### Finding the strain along [0001] under uniaxial stress at which Al2GaInN4 (P3m1) reaches a chosen volume per atom

Using VASP 6.6.1 with PBE, several runs were made to find the strain along [0001] under uniaxial stress at which Al2GaInN4 (P3m1) has a volume per atom of 12.43 Å³, allowing a difference of 0.01 Å³. Calculations can only be carried out at the following settings: 0, +1, +2 and +3 %.

The search starts at 0 %, where the result is 12.20 Å³. At this stage the value is too low. Since stretching a crystal usually gives it more volume, the search moved to +2 %, and the calculation there gave 12.35 Å³. A linear estimate from the last two runs gives about +3.1 %. The next run is therefore made at +3 %, the nearest available setting, and gives 12.42 Å³. This is within the tolerance of the target, so the search ends here.